# Which of the crystals that contain titanium has the wanted net spin moment per atom

The target is a net spin moment per atom of 0.270 μB, within 0.020 μB. There are 16 crystals that contain titanium to choose from. Candidates are calculated one by one, using PBEsol in CP2K.

For each candidate, the mean nearest-neighbour distance has already been calculated. The values are collected below.

| candidate | mean nearest-neighbour distance (Å) |
|---|---|
| La3TiAl2O9 (Cmmm) | 2.047 |
| CsTiI3 (cubic perovskite) | 3.114 |
| Ba4TiTa2FeO12 (I4/mmm) | 2.136 |
| TiCrCN (Cm) | 2.059 |
| Ti3Mn (Cu3Au type) | 2.800 |
| TiAl2Pt (Heusler) | 2.683 |
| CsTiI2Cl (P4/mmm) | 2.919 |
| HfTiSi (half-Heusler) | 2.705 |
| Ti3WO8 (C222) | 1.931 |
| Sr2TiMnO6 (P4/mmm) | 2.068 |
| CsTiICl2 (P4/mmm) | 2.827 |
| CaTi2S4 (I4_1/amd) | 2.451 |
| Ti4Al7Co (Pmmm) | 2.702 |
| CaTi2S4 (spinel) | 2.508 |
| TiAlCu2 (P4/mmm) | 2.576 |
| HfTiCr2N2 (Pm) | 2.008 |

For crystals that contain titanium, earlier results link two properties. When the mean nearest-neighbour distance is larger, the net spin moment per atom is mostly larger. The search follows this trend. TiCrCN is calculated first. The result is 0.000 μB. That is too low. So the next crystal should have a larger mean nearest-neighbour distance. The choice is CaTi2S4 (spinel), with a mean nearest-neighbour distance of 2.508 Å. It gives 0.260 μB. The value lies within the tolerance. The crystal we wanted has been found.